### Search over pressure for a set minimum optical phonon frequency of K3Sb (Fm-3m)

Question: at which pressure does the minimum optical phonon frequency of K3Sb (Fm-3m) reach 76 cm⁻¹, within 1 cm⁻¹? Calculations with PBEsol in GPAW 26.7.0 are used to find out. The available settings are 0, 0.5, 1 and 1.5 GPa, and no others can be run.

First run at 1 GPa: 72 cm⁻¹.

The value is below the target. To learn the direction, 1.5 GPa is tried next and gives 76 cm⁻¹. That is within the tolerance of the target, so the search stops here.